## Searching films that contain lanthanum for a wanted band gap

The question is which of 14 films that contain lanthanum has a band gap of 3.37 eV, to within 0.10 eV. To answer it, we calculate the band gap candidate by candidate, using PBE in Quantum ESPRESSO 7.5.

From earlier calculations we already know the mean nearest-neighbour distance of each candidate. Here they are:

| candidate | crystal structure | film | mean nearest-neighbour distance (Å) |
|---|---|---|---|
| LaAuO2(11-20) | R-3m | 3.9 Å | 2.066 |
| LaAlO3(100) | I4/mcm | 8.1 Å | 1.979 |
| Ba2LaNbO6(010) | C2/m | 6.1 Å | 2.146 |
| LaInCu2O4(11-20) | – | 8 Å, In at the surface | 1.935 |
| LaSbSe2O(100) | P4/nmm | 6.1 Å | 2.521 |
| La2ScInO6(010) | P2_1/c | 5.7 Å | 2.119 |
| LaVO4(100) | I4_1/amd | 3.8 Å | 1.834 |
| LaGaO3(11-20) | R-3c | 8.4 Å | 2.039 |
| LaPtGe(110) | I4_1md | 6.1 Å | 2.646 |
| La2TeO2(101) | I4/mmm | 3.9 Å | 2.442 |
| LaPd2As2(100) | I4/mmm | 6.5 Å | 2.650 |
| La2Sb(100) | I4/mmm | 7.0 Å | 3.310 |
| LaScSi(100) | I4/mmm | 8.7 Å | 2.890 |
| La2Au2SnAs(11-20) | P-6m2 | 7.0 Å | 2.822 |

Earlier results for films that contain lanthanum show that those with a larger mean nearest-neighbour distance mostly have a smaller band gap. We use this to guide our choice.

We begin with LaAuO2(11-20), and the result is 2.93 eV.

The value is below the target. We move to a smaller mean nearest-neighbour distance and pick LaInCu2O4(11-20), with 1.935 Å, which gives 1.29 eV.

The result for LaInCu2O4(11-20) moved away from the target, against the rule of thumb. So the mean nearest-neighbour distance does not decide everything here, and we carry on with the search. We are below the target, which points to a smaller mean nearest-neighbour distance. The next candidate is LaVO4(100), with a mean nearest-neighbour distance of 1.834 Å, and it gives 3.41 eV.

We have found our crystal, so the search is finished.